The question is at which biaxial strain in the (010) plane the volume per atom of GePbSeS (Pmc2_1) reaches 23.272 Å³, within 0.010 Å³, and PBEsol calculations in VASP are used to find it. The choice is restricted to -1.5, -1, -0.5 and 0 %, since those are the only settings at which runs can be made.

At 0 %, the first result is 23.476 Å³. Because stretching a crystal usually gives it more volume, a result that is too high points toward -0.5 %. Running that setting gives 23.371 Å³. A straight line through the last two runs reaches the target at about -0.97 %. The nearest available setting is -1 %, which gives 23.270 Å³. That meets the target within the tolerance, so we can stop here.